Biaxial strain in the (001) plane as a means of setting the mean nearest-neighbour distance of Ti2NbN3 (Immm)

The question taken up next concerns Ti2NbN3 (Immm): which biaxial strain in the (001) plane gives it a mean nearest-neighbour distance of 2.127 Å, to within 0.001 Å? It is settled by calculations with r2SCAN in VASP 6.6.1. Calculations are available at 0, +0.75, +1.5 and +2.25 % and at no other settings.

The first run, at 0 %, gives 2.122 Å. The value so far is too low. Since stretching a crystal usually moves its atoms apart, the next setting is +0.75 %, which gives 2.127 Å. Since this falls within the tolerance, the search is complete.